**Selecting from crystals of space group I4/mmm that contain copper by maximum zone-centre phonon frequency without LO shift**

Among 14 crystals of space group I4/mmm that contain copper, one with a maximum zone-centre phonon frequency without LO shift of 256 cm⁻¹, within 5 cm⁻¹, is sought. The maximum zone-centre phonon frequency without LO shift is obtained with MACE-MPA-0 in MACE, one candidate per run.

Earlier calculations provide the bulk modulus of all candidates. They are collected in the table below.

| candidate | bulk modulus (GPa) |
|---|---|
| Cu2Ir | 173.2 |
| Ta3Cu4 | 161.0 |
| NiCuIr2 | 253.6 |
| Ti2InCu | 104.3 |
| V7Cu | 157.7 |
| ScCu2PS2 | 73.6 |
| NiCu2Ru | 184.5 |
| Zn2AlCu5 | 117.5 |
| AlCu5Hg2 | 103.1 |
| Ti2GaCu | 108.7 |
| Zn2Ni5Cu | 155.1 |
| Ni3Cu4 | 155.3 |
| Ti2AlCu | 107.1 |
| Co2Cu | 167.2 |

The candidates are crystals of space group I4/mmm that contain copper. For such crystals of space group I4/mmm that contain copper, earlier results link a higher bulk modulus with a lower maximum zone-centre phonon frequency without LO shift in most cases. The choice relies on this link.

For the first candidate, Cu2Ir, the maximum zone-centre phonon frequency without LO shift comes out as 207 cm⁻¹.

The result is too low, so the next candidate has a lower bulk modulus: Zn2AlCu5, at 117.5 GPa. It gives 276 cm⁻¹.

Fitting a straight line to the last two points gives a target bulk modulus near 133.6 GPa. Zn2Ni5Cu, with 155.1 GPa, is the nearest candidate left and gives 265 cm⁻¹.

Above target. Next is Co2Cu, chosen for its higher bulk modulus (167.2 GPa), with the result 222 cm⁻¹.

On a linear estimate, the target corresponds to a bulk modulus of about 157.6 GPa. Among the candidates not yet tried, V7Cu is closest with 157.7 GPa. Its result is 233 cm⁻¹.

To bring the value up, Ni3Cu4 is calculated next, with a lower bulk modulus of 155.3 GPa. It yields 256 cm⁻¹.

This is within the tolerance. The search ends after six runs with this crystal.